### The lattice parameter b of C4S3N5 (P-1) as a function of pressure

The task is to find the pressure at which C4S3N5 (P-1) has a lattice parameter b of 8.0663 Å, to within 0.0200 Å. The calculations use r2SCAN+D3(BJ)-ATM in the unnamed plane-wave code. The choice of settings is limited to 0, 1, 2 and 4 GPa.

The first run, at 0 GPa, gives 8.4341 Å. It is known that pressure usually shortens the lattice parameters. The value so far is too high, so the next run uses 2 GPa, with a result of 8.1987 Å.

Fitting a straight line to the last two results puts the target near 3.1 GPa. The run at 4 GPa, the nearest setting, gives 8.0747 Å. This meets the target of 8.0663 Å within the tolerance, and the search stops.